This section searches 10 bismuth-doped crystals that contain oxygen for a maximum gap near the Fermi level of 1.50 eV within 0.08 eV. Each candidate is calculated in turn with PBE in GPAW 26.7.0.

The table below collects the distance to the site's neighbours of every candidate from earlier calculations.

| candidate | crystal structure | defect | mean distance to neighbours (Å) |
|---|---|---|---|
| MgHfAl2O6 | Imm2 | Bi-doped, cell of 40 atoms | 2.473 |
| HfGeSn2O8 | Cmm2 | Bi-doped, cell of 24 atoms | 2.218 |
| GeSnO4 | Cmmm | Bi-doped, cell of 24 atoms | 2.183 |
| HfGeO4 | P6_3mc | Bi-doped, cell of 36 atoms | 2.090 |
| KAs4ClO6 | P6/mmm | Bi-doped, cell of 36 atoms | 2.176 |
| GeO2 | P4_12_12 | Bi-doped, cell of 24 atoms | 2.127 |
| HfSnO4 | Cmmm | Bi-doped, +1.6% biaxial strain in the (100) plane, cell of 24 atoms | 2.237 |
| TiSi2O6 | C222 | Bi-doped, cell of 36 atoms | 2.121 |
| MgZnO2 | P4/mmm | Bi-doped, +3% biaxial strain in the (001) plane, cell of 32 atoms | 2.336 |
| Ni2SiO4 | spinel | Bi-doped, cell of 28 atoms | 2.315 |

The choice follows a trend from earlier results for bismuth-doped crystals that contain oxygen: where the distance to the site's neighbours is larger, the maximum gap near the Fermi level is mostly smaller.

For the first candidate, Bi-doped HfGeO4, the calculation yields 3.14 eV. This is too high, so we turn to a crystal with a larger distance to the site's neighbours: Bi-doped Ni2SiO4, with 2.315 Å, which gives 0.87 eV. A linear estimate from the last two results places the target near a distance to the site's neighbours of 2.253 Å. The nearest remaining candidate is Bi-doped HfSnO4 (2.237 Å), which yields 1.50 eV. This crystal meets the target of 1.50 eV, and the search stops.